The aim was to find which of 13 crystals that contain strontium had a shear modulus of 15.9 GPa, within 3.0 GPa. The shear modulus was calculated for one candidate at a time with MACE-MPA-0 in MACE 0.3.16. Earlier calculations had already given the formation energy for every candidate, as shown in the following table.

```
candidate                  formation energy (eV/atom)
Sr2OsGeO6 (Fm-3m)                              −2.049
SrZr2PbO6 (Pmm2)                               −2.977
Sr2NbPbO6 (P4/mmm)                             −2.374
Sr3ZnO (Pm-3m)                                 −1.144
SrSnO3 (cubic perovskite)                      −2.339
Sr2LaRuO6 (R-3)                                −2.518
SrMgCuBi2 (P3m1)                               −0.326
Sr2HfGeO6 (Fm-3m)                              −2.987
SrZrAl2O6 (P-3m1)                              −3.052
Sr2MgReO6 (Fm-3m)                              −2.608
SrZrPd4Si4 (P4mm)                              −0.717
SrSi2 (I4_1/amd)                               −0.364
SrCaGe2O6 (Pmma)                               −2.338
```

Earlier results for crystals that contain strontium showed that those with a higher formation energy mostly had a lower shear modulus. This guided the choice of candidates.

The first candidate was Sr2HfGeO6, with a shear modulus of 100.0 GPa. Being too high, this pointed to a crystal with a higher formation energy. The choice was SrSi2, with −0.364 eV/atom, and it gave 32.4 GPa. The value exceeded the target, so the search moved to a higher formation energy, taking SrMgCuBi2 (−0.326 eV/atom). It gave 6.2 GPa. The search ended without a match. Based on the results obtained and the rule that guided the search, the wanted crystal was expected to have a formation energy between −0.364 eV/atom and −0.326 eV/atom, but none of the untried candidates fell in that range. The closest result was that of SrMgCuBi2, at 6.2 GPa.